Target: a mean nearest-neighbour distance of 2.125 Å, within 0.020 Å, among 11 crystals that contain boron. Method: PET-OMat-S in UPET, one candidate per run.

The following table lists the candidates with their mean atomic mass, which is known beforehand.

\begin{tabular}{lrr}
\hline
candidate & structure & mean atomic mass (u) \\
\hline
CoPdB & Ima2 & 58.72 \\
Hf2Nb4B3C2 & C2 & 71.37 \\
LaRh2B2C & I4/mmm & 63.06 \\
Zr6SiSnB & P-62m & 78.33 \\
VWB2 & Amm2 & 64.10 \\
FeNiB & Fmmm & 41.78 \\
ScVB2O6 & R-3 & 21.35 \\
NaPt3B & P6/mmm & 123.81 \\
GaB3SbP3 & R3m & 39.60 \\
AlB2Sb2P & I-4m2 & 53.85 \\
Al3GaB2N6 & P31m & 21.36 \\
\hline
\end{tabular}

Among crystals that contain boron, a higher mean atomic mass has mostly gone together with a larger mean nearest-neighbour distance in earlier results. The search uses this as a guide.

1. NaPt3B is calculated first, and its mean nearest-neighbour distance is 2.285 Å.
2. The value is too high. We move to a lower mean atomic mass and take Zr6SiSnB (78.33 u), which gives 2.734 Å.
3. Zr6SiSnB takes the value further from the target, not closer, which shows that the mean atomic mass is only part of the picture. The search carries on. Since the value is too high, the next crystal should have a lower mean atomic mass. The choice is Al3GaB2N6, at 21.36 u, and it yields 1.715 Å.
4. Assuming a linear relation through the last two results, the target corresponds to a mean atomic mass of about 44.28 u. The remaining candidate closest to this is FeNiB, with a mean atomic mass of 41.78 u, and it yields 2.127 Å.

This value satisfies the tolerance, and the search among the crystals stops with this one.